### Finding the strain along [1-100] under uniaxial stress at which Ti2Si3C5 (P3m1) has a desired volume per atom

This study addressed the strain along [1-100] under uniaxial stress required for a volume per atom of 11.78 Å³ in Ti2Si3C5 (P3m1), within 0.01 Å³. The volume per atom was calculated with MACE-MPA-0 using MACE. Only the settings 0, +0.8, +1.6 and +2.4 % were available for the calculations.

The first run, at 0 %, gave 11.65 Å³. Because stretching a crystal usually gives it more volume and the last result was too low, the search proceeded to +1.6 %. This run gave 11.74 Å³. A linear estimate based on the last two runs gave about +2.31 %, and the next calculation was made at the nearest setting, +2.4 %. It gave 11.78 Å³. This value fell within the tolerance, so the search was concluded after three runs.